## Crystals of three elements: screening by Young's modulus

Which of 10 crystals of three elements has a Young's modulus of 81.49 GPa, within 9.00 GPa? Candidates are calculated one at a time with SevenNet-0 in SevenNet. Previous calculations give these mean nearest-neighbour distances for the candidates.

| candidate | structure | mean nearest-neighbour distance (Å) |
|---|---|---|
| TaNbC2 | Fd-3m | 2.241 |
| La4BiSb | I4mm | 3.325 |
| SrCuPt | Imma | 2.887 |
| ThNa2F6 | P-62m | 2.300 |
| TaNbO4 | P2_1/c | 2.032 |
| Mn3CdGe2 | P6/mmm | 2.513 |
| ZrNiSn | P-62m | 2.698 |
| SiSn3O8 | R-3 | 1.924 |
| Co3NiCu2 | C2/m | 2.481 |
| ThZr2O6 | C2/m | 2.086 |

Previous data on crystals of three elements link a larger mean nearest-neighbour distance to a lower Young's modulus in most cases, and that steers which candidate comes next.

The search starts with TaNbO4, whose Young's modulus comes out at 181.10 GPa.

Too high. Next is Co3NiCu2, which has a larger mean nearest-neighbour distance (2.481 Å), giving 142.21 GPa.

The two most recent results, joined by a straight line, point to a mean nearest-neighbour distance of roughly 3.182 Å. La4BiSb, with 3.325 Å, is the nearest remaining candidate, and its calculation gave 40.35 GPa.

A linear estimate from the last two results places the target near a mean nearest-neighbour distance of 2.984 Å. The closest remaining candidate is SrCuPt (2.887 Å), which gives 81.22 GPa.

Found it. This crystal meets the tolerance after four runs.